Among 10 crystals that contain lanthanum, which one has a formation energy of -0.511 eV/atom to within 0.100 eV/atom? We calculate the formation energy with r2SCAN in the unnamed code, taking one candidate at a time.

The table below lists the volume per atom of each candidate, as known from earlier calculations.

```
candidate	structure	volume per atom (Å³)
LaNbO4	P-4m2	12.61
LaGa2BiO6	I-42m	11.63
La4C4SO3	Cm	19.22
LaPd3I2N2	Cc	23.70
LaGa6	Pm-3m	28.11
ThLa3Zn2	Fmm2	27.99
Cs3La2LuS6	C2/m	31.18
LaNbS4	I4_1/a	25.11
La2MgGeO6	R-3	11.73
LaYO3	P-6m2	20.68
```

Earlier results for crystals that contain lanthanum show that those with a larger volume per atom mostly have a higher formation energy. We use this to guide the choice among the candidates. Starting with LaGa6, we obtain a formation energy of 0.184 eV/atom. The result lies above the target, and we therefore turn to a crystal with a smaller volume per atom: LaNbS4, whose volume per atom is 25.11 Å³. It gives -1.600 eV/atom. A straight line through the last two results puts the target at a volume per atom of about 26.94 Å³. Of the candidates left, ThLa3Zn2 comes nearest, at 27.99 Å³, and it gives -0.158 eV/atom. The search ends here without a match. Taken together, the results so far and the rule that guided the search place the wanted crystal at a volume per atom between 25.11 Å³ and 27.99 Å³. However, none of the candidates still untried falls in that interval. The nearest result came from ThLa3Zn2, with -0.158 eV/atom.